Calculations at the PBE+D3(BJ) level in VASP were used to locate the biaxial strain in the (0001) plane at which HgPbTeSe (P6_3mc) attains a band gap of 0.424 eV, to within 0.006 eV. Runs can be carried out only at 0, +0.8, +1.6 and +2.4 %, with no intermediate settings.

At 0 %, the initial run returns 0.502 eV. With the first run placed at one end of the range of settings and its result too high, all remaining candidates lie on a single side. Among them, +1.6 % comes next, and it gives 0.426 eV. This value is within the tolerance, so the search ends after two runs.